Using the unnamed code with rVV10, 11 sheets that contain niobium are screened one at a time for a work function of 5.27 eV, within 0.04 eV. The table below lists the mean nearest-neighbour distance of each candidate, taken from earlier calculations.

| candidate | form | mean nearest-neighbour distance (Å) |
|---|---|---|
| Nb3ReSe8 | 2 layers | 2.60 |
| NbS2 | parallel, S over S | 2.50 |
| TiNbSe | 2 layers | 2.70 |
| Ta3NbS8 | single layer | 2.50 |
| HfTaNb2S8 | single layer | 2.50 |
| NbW2S6 | single layer | 2.44 |
| Nb2W2MoS10 | single layer | 2.45 |
| Nb2PdSe2S4 | 2 layers | 2.46 |
| NbWTe4 | single layer | 2.78 |
| TaNbPdSe6 | 2 layers | 2.57 |
| NbMoS4 | 2 layers | 2.45 |

As earlier results for sheets that contain niobium show, a larger mean nearest-neighbour distance usually means a smaller work function. Candidates are chosen with this in mind.

First up is HfTaNb2S8, at 5.62 eV. The value is above target. A larger mean nearest-neighbour distance should help, so TaNbPdSe6 (mean nearest-neighbour distance 2.57 Å) was run next and gives 5.30 eV. That matches the target of 5.27 eV, and the search ends after two runs.